**Search among crystals that contain chromium for a target elastic constant C13**

An elastic constant C13 of 28 GPa, within 7 GPa, is the target of this search among 12 crystals that contain chromium. For each candidate, the elastic constant C13 is obtained from a separate PBEsol calculation in VASP 6.6.1. Below, each candidate is listed with its volume per atom from earlier calculations.

```
candidate  structure  volume per atom (Å³)
MnCr3AlGa       P4mm                11.904
CaCrO4      I4_1/amd                13.535
V2CrFe        P4/mmm                11.574
Cr2Ga         I4/mmm                12.085
CrMoN2         P-3m1                 8.867
CrP2          P6/mmm                12.532
LiCrS2         P-3m1                15.216
Cr2Tl         I4/mmm                14.619
TiCr2WC2        P4mm                10.654
HfCrC2        P4/mmm                10.506
TiCrC2          R-3m                 8.939
CrC          WC type                 8.048
```

Candidates are selected using a trend found in earlier results for crystals that contain chromium: those with a larger volume per atom mostly have a lower elastic constant C13.

The search starts with HfCrC2, which gives 106 GPa.

This result is above the target, so a crystal with a larger volume per atom is taken next: CaCrO4, whose volume per atom is 13.535 Å³. It gives 48 GPa.

From the last two results, a linear estimate points to a volume per atom of roughly 14.579 Å³. Among those left, Cr2Tl is closest with 14.619 Å³. It returns 142 GPa.

The calculation of Cr2Tl does not follow the rule of thumb, as the result moved away from the target. Other factors besides the volume per atom are thus involved, and the search continues. A larger volume per atom is sought in the next candidate because the last result lies above the target. This leads to LiCrS2, with 15.216 Å³, which gives 32 GPa.

This crystal is therefore accepted as the one looked for, and the search is concluded.